Locating a crystal of required longitudinal speed of sound among crystals that contain platinum

Problem: from 13 crystals that contain platinum, find a crystal with a longitudinal speed of sound of 5.715 km/s (tolerance 0.080 km/s). The longitudinal speed of sound is computed with MACE-MPA-0 in MACE for one candidate at a time.

Earlier calculations have already determined the mean nearest-neighbour distance of each candidate. These values are listed here.

| candidate | structure | mean nearest-neighbour distance (Å) |
|---|---|---|
| Ti4Pt4SnPb3 | P-43m | 2.72 |
| CoPt3Si4 | I4mm | 2.40 |
| Co2PdPt | Pmmm | 2.66 |
| Ni3PtSi8 | R-3m | 2.36 |
| Fe5Co4Pt | P4/mmm | 2.49 |
| PtSi5SnC5 | P3m1 | 1.95 |
| FeCo3Ni3Pt | P-4m2 | 2.51 |
| Co2Ni6Pd3Pt | Pmm2 | 2.55 |
| ZrPtGe | half-Heusler | 2.68 |
| Fe3Ni4Pt | P4/mmm | 2.53 |
| InPt3 | Cu3Au type | 2.87 |
| FeCo2Ni4Pt | P-4m2 | 2.51 |
| Cu3Ag3Pt | Cmcm | 2.67 |

For crystals that contain platinum, earlier results suggest that a larger mean nearest-neighbour distance usually comes with a lower longitudinal speed of sound, so the choice follows that trend.

The search begins with Co2PdPt, and the result is 5.054 km/s.

The value is too low. Moving to a smaller mean nearest-neighbour distance, we calculate FeCo3Ni3Pt, whose mean nearest-neighbour distance is 2.51 Å, and obtain 5.619 km/s.

A straight line through the last two results puts the target at a mean nearest-neighbour distance of about 2.48 Å. Of the remaining candidates, Fe5Co4Pt comes nearest (2.49 Å) and gives 5.696 km/s.

Since this value is within the tolerance of the target, the crystal is the one sought, found after three runs.